### Finding a crystal of the required Young's modulus among crystals that contain titanium

We are looking for a crystal with a Young's modulus of 69 GPa, give or take 6 GPa, among 9 crystals that contain titanium. Each candidate is calculated in turn with MEAM, using LAMMPS 22 Jul 2025. The volume per atom of each candidate is known from earlier calculations:

```
candidate	volume per atom (Å³)
TiN (rock salt)	9.52
TiAl4Ni (Amm2)	15.01
Ti3Ni5 (Amm2)	12.83
TiV (R-3m)	16.39
Ti7V (P-6m2)	17.08
Ti3Al2Ni3 (Pm)	13.84
TiAl2Ni3 (P-3m1)	12.21
Ti5Co11 (P4mm)	11.96
TiCo (CsCl type)	12.47
```

Earlier results for crystals that contain titanium show that those with a larger volume per atom mostly have a lower Young's modulus, which guides the choice here.

A first run on TiAl4Ni returns a Young's modulus of 129 GPa. Since that is too high, TiV is run next for its larger volume per atom (16.39 Å³). It gives 70 GPa. That matches the target of 69 GPa. Search closed after two runs.